Using r2SCAN in the unnamed code, we search for the pressure at which the lattice parameter b of Bi2SO2 (Pnnm) equals 11.8117 Å within 0.0300 Å. In this exercise, calculations are limited to 0, 4, 8, 12 and 16 GPa.

The first run, at 0 GPa, gives 11.9631 Å. So far the value is too high. Since pressure usually shortens the lattice parameters, the next run uses 8 GPa, which gives 11.6460 Å.

The linear estimate from the last two runs is about 3.8 GPa. Of the available settings, 4 GPa is nearest. It gives 11.8156 Å. That is close enough to the target of 11.8117 Å, and we stop after three runs.